The question here is which of the 11 crystals of three elements comes to an effective hole mass of 1.04 mₑ, to within 0.09 mₑ. Calculations are done one candidate at a time, with PBE+D3 in CP2K 2026.2.

The table below lists the minimum direct gap of each candidate, taken from earlier calculations.

```
candidate                  minimum direct gap (eV)
Ga2BP3 (P3m1)                                 0.89
CsGeI3 (cubic perovskite)                     0.37
LiSbS2 (R-3m)                                 0.99
AlGa3O6 (R3)                                  3.20
GeSnF8 (C2/m)                                 3.21
Sb4S3O3 (C2)                                  1.74
Zn4Te3Se (P-4m2)                              1.03
LiCuS (P6_3/mmc)                              0.93
Cs3HI2 (P4/mmm)                               2.98
Ga3AsP2 (P3m1)                                0.96
Zn4CdSe5 (I-4m2)                              1.04
```

The choice was guided by earlier results for crystals of three elements: where the minimum direct gap is larger, the effective hole mass is mostly larger as well. First candidate: Zn4Te3Se, 0.19 mₑ. To bring the value up, a candidate with a larger minimum direct gap is needed. Sb4S3O3, whose minimum direct gap is 1.74 eV, gives 0.91 mₑ. Too low. Moving to a larger minimum direct gap, the search takes Cs3HI2, at 2.98 eV, which returns 2.33 mₑ. The search was closed at this point. Its rule, together with the values found so far, narrows the minimum direct gap of the crystal sought to between 1.74 eV and 2.98 eV. None of the candidates still untried lies within that range, and the closest result remains Sb4S3O3's, at 0.91 mₑ.